This page follows a search among 11 crystals that contain lanthanum for a transverse speed of sound of 2.6 km/s, within 0.1 km/s. Each candidate gets its own CHGNet 0.3.0 calculation in the chgnet package.

The table below lists the volume per atom of each candidate from earlier calculations.

```
candidate    structure  volume per atom (Å³)
La2TiBiO6           R3                  16.0
LaLu2AlO6         Amm2                  12.9
LaFe2BiO6           R3                  12.7
LaPrV2O6        P4/mmm                  12.3
La2TiFeO6       P4/mmm                  12.4
LaBi         rock salt                  36.4
LaLu2FeO6         Amm2                  13.3
La2CdNiO6          R-3                  12.9
La2AlFeO6       P4/mmm                  11.7
LaPd3       Cu3Au type                  18.9
La3Al2FeO9      P4/mmm                  11.5
```

Earlier results for crystals that contain lanthanum show that those with a larger volume per atom mostly have a lower transverse speed of sound. We use this to guide the choice.

We start with LaLu2FeO6, which gives 2.4 km/s.

The value falls short, and La2AlFeO6 (volume per atom 11.7 Å³, which is smaller) comes next, giving 3.5 km/s.

Since the value is too high, we try LaLu2AlO6, which has a larger volume per atom (12.9 Å³). It gives 2.6 km/s.

So this crystal is the one we look for, found after three runs.